Searching among crystals that contain aluminium for a chosen minimum direct gap

The aim is to find which of 15 crystals that contain aluminium has a minimum direct gap of 1.031 eV, within 0.100 eV. The minimum direct gap is calculated with r2SCAN+rVV10 in VASP, one candidate at a time. The calculations start from structures that had previously been relaxed with r2SCAN.

Each candidate's mean atomic mass, which is already available, is given in the table below.

```
candidate           mean atomic mass (u)
AlGaAg2O4 (P-3m1)                     47
SrTiAl2O6 (I-42m)                     29
Al2GaIn2N5 (I-4m2)                    42
Sc5Al3N8 (R-3m)                       26
Al2Ga3Sb5 (Imm2)                      87
AlGa4P4N (R3m)                        44
La2AlBiO6 (C2/m)                      61
Sc3AlIn3N7 (Cm)                       43
ZnAlGaO4 (Imma)                       32
Al5BN6 (P3m1)                         19
AlAgW2O8 (P2/c)                       53
Sr2NbAlO6 (P4/mmm)                    39
InAlSb2 (R3m)                         96
Al2In6AsP7 (P3m1)                     65
Sc2Al2InN5 (Immm)                     33
```

The search is guided by a trend seen in earlier results for crystals that contain aluminium, where a higher mean atomic mass mostly comes with a smaller minimum direct gap. The search starts with AlGaAg2O4. Its calculated minimum direct gap is 2.691 eV. To bring the value down toward the target, we move to a higher mean atomic mass with Al2Ga3Sb5, whose mean atomic mass is 87 u. Its result is 0.928 eV. The result lies below the target, so the next choice is Al2In6AsP7, with a lower mean atomic mass of 65 u. This gives 1.421 eV. After three runs, the search ends without a match. The results so far, taken together with the rule that guided the search, indicate that the wanted crystal should have a mean atomic mass between 65 u and 87 u. None of the untried candidates falls in that range, however. The closest result was that of Al2Ga3Sb5, at 0.928 eV.